Ga5InAs3P3 (P3m1): the pressure required for a given volume per atom

For Ga5InAs3P3 (P3m1), the pressure was sought at which the volume per atom equals 21.6 Å³, within 0.1 Å³. The answer was obtained from PET-OMat-S+D3(BJ) calculations in UPET. The answer has to be looked for among 0, 1.5, 3 and 4.5 GPa, since runs are possible at these settings only.

A value of 22.4 Å³ was obtained from the first run, at 0 GPa.

So far the value is too high. The next setting, 1.5 GPa, was picked on the side indicated by the fact that pressure lowers the volume per atom, and it gave 22.0 Å³.

A straight line through the last two runs reaches the target at about 3.0 GPa. The nearest available setting, 3 GPa, was run next and gave 21.6 Å³.

With this result the target of 21.6 Å³ is reached within the tolerance, and the search was ended after three runs.

Below, each of the runs is listed in the order in which it was done.

```
pressure (GPa),volume per atom (Å³)
0,22.4
1.5,22.0
3,21.6
```